**Search for a specified Debye temperature among crystals of space group R32**

Calculations with MACE-MPA-0 in MACE are used to search 9 crystals of space group R32 for a Debye temperature of 839 K, within 10 K. One candidate is calculated at a time. Each candidate is listed below together with its known mean atomic mass.

```
candidate    mean atomic mass (u)
Ga3InB4O12                     28
PtRh2                         134
Ag5Sn                         110
Ba3Al3SiGe2                    74
AlGaB2O6                       21
BaSc2B2O7                      30
AlIn2BO6                       36
Hf2ZnHgO6                      72
LiMgOs2O6                      51
```

Among crystals of space group R32, a higher mean atomic mass has in earlier results mostly gone with a lower Debye temperature. The choice of candidates is guided accordingly.

1. For PtRh2, the first candidate, the calculated Debye temperature is 321 K.
2. The result lies below the target, so Ga3InB4O12 is taken next because of its lower mean atomic mass of 28 u. It gives 603 K.
3. Since the result falls short of the target, the next candidate should have a lower mean atomic mass. This is AlGaB2O6 (21 u), which gives 839 K.

This is the crystal that was sought, and the search ends.